**Among crystals that contain gold: a crystal with a target formation energy**

Which of 10 crystals that contain gold has a formation energy of -0.1524 eV/atom, within 0.0300 eV/atom? This is found by calculations with PET-MAD-S 1.6 in UPET, one candidate at a time.

The table below gives the known mean atomic mass of every candidate.

```
candidate,structure,mean atomic mass (u)
Li2Au5,C2/m,142.68
HfZnAu2S4,I-42m,95.76
Ca2Au3PdSi4,C222,88.98
InAu2Sb,P2_1/m,157.63
CuAuPt2,Heusler,162.67
AuSn,NiAs type,157.84
Sr2AuP,Cmcm,100.80
CuAuSn,R-3m,126.41
LaGa3Au,I-4m2,109.01
LiAu3,P6_3/mmc,149.46
```

For crystals that contain gold, earlier results indicate that mean atomic mass and formation energy mostly rise together. The candidates are chosen with this in mind.

The search begins with LaGa3Au. It gives -0.7073 eV/atom. This is too low. So a crystal with a higher mean atomic mass is taken next: LiAu3, with 149.46 u. It gives -0.3309 eV/atom. The value is too low. The next candidate, CuAuPt2, has a higher mean atomic mass (162.67 u). For it, 0.0762 eV/atom is obtained. A linear estimate points to a mean atomic mass of about 155.25 u. Among the remaining crystals, InAu2Sb is closest (157.63 u). For it, -0.0875 eV/atom is found. Among the untried candidates, none has a mean atomic mass between 149.46 u and 157.63 u. This interval is where the wanted crystal is expected, given the results so far and the search rule. The search is therefore ended without a hit. The closest value was -0.0875 eV/atom, for InAu2Sb.